To find the biaxial strain in the (100) plane that brings the volume per atom of Ti2NbRu4Mo (Pmmm) to 14.88 Å³ within 0.04 Å³, a series of PET-MAD-S 1.6 calculations was run in UPET. Calculations are, however, available only at -3.6, -2.4, -1.2 and 0 %, so the answer must be drawn from these settings alone.

The first run, at -2.4 %, gives 14.60 Å³. -1.2 % is the setting taken next. The reasoning is straightforward: the value is at present too low, and stretching a crystal usually gives it more volume. At -1.2 % the calculation gives 14.76 Å³.

Drawing a straight line through the two most recent results, one expects the target at roughly -0.3 %. At 0 %, the nearest available setting, the value is 14.95 Å³. Between the neighbouring settings -1.2 % and 0 % the result passes through the target of 14.88 Å³, but neither setting brings it within the tolerance. The nearest result is that of 0 %, namely 14.95 Å³. Interpolating linearly, the target would be reached at approximately -0.4 %.